Screening of crystals of three elements for effective hole mass

Which of 11 crystals of three elements has an effective hole mass of 0.67 mₑ, within 0.03 mₑ? The effective hole mass is calculated for one candidate at a time with MVS in VASP. The calculations use structures relaxed earlier with r2SCAN.

Earlier calculations provide the band gap for every candidate, as shown below.

| candidate | structure | band gap (eV) |
|---|---|---|
| Mg2TeSe | R-3m | 1.53 |
| ScInN2 | I4_1/amd | 2.34 |
| NbRhSi | half-Heusler | 0.68 |
| LuInN2 | I4_1/amd | 1.95 |
| Cd5HgTe6 | P31m | 2.07 |
| LiGaS2 | I-42d | 4.19 |
| YInN2 | I4_1/amd | 2.11 |
| CdHg5Te6 | P31m | 1.20 |
| GaAuS2 | I-42d | 1.12 |
| MgCdO2 | I-42d | 1.94 |
| SrCaO2 | P-3m1 | 3.93 |

Candidates are selected according to a trend among crystals of three elements: earlier results show that a larger band gap mostly goes with a larger effective hole mass. For NbRhSi, the first candidate, the effective hole mass comes out as 0.41 mₑ. To raise the result, Mg2TeSe, with a larger band gap of 1.53 eV, is calculated next: 0.39 mₑ. The result for Mg2TeSe moved away from the target, against the rule of thumb, so band gap is not the only factor. To raise the result, YInN2, with a larger band gap of 2.11 eV, is calculated next: 0.66 mₑ. This meets the target of 0.67 mₑ within the tolerance, so the crystal is the one looked for.